Among 13 crystals of two elements, we search for one with an elastic constant C33 of 95.0 GPa, within 20.0 GPa, calculating each candidate in turn with PBE in the unnamed code. Earlier calculations already give the volume per atom of each candidate, listed below.

```
candidate        volume per atom (Å³)
WO2 (rutile)                   11.239
RhRu3 (P-6m2)                  13.845
Sc3Ru2 (P6_3/m)                19.944
Mn2Pd (P-3m1)                  14.751
MoO3 (P6/mmm)                  15.208
CO2 (P4_12_12)                  7.798
GeO2 (P3_221)                  14.396
TaAl3 (I4/mmm)                 15.944
MoN (NiAs type)                10.057
CaEu (WC type)                 42.259
PtRu5 (P-6m2)                  14.094
SiO2 (P4_2/mnm)                 8.047
AlSb (wurtzite)                30.138
```

The search draws on a trend in earlier results for crystals of two elements. Those with a larger volume per atom mostly show a lower elastic constant C33.

For Mn2Pd, the first candidate, the calculation returns 212.3 GPa.

That is too high, so we pick a crystal with a larger volume per atom: Sc3Ru2, with 19.944 Å³. It gives 192.8 GPa.

Too high. We turn to AlSb, whose volume per atom is larger at 30.138 Å³, and obtain 104.6 GPa.

The result meets the target of 95.0 GPa, so this crystal is the answer.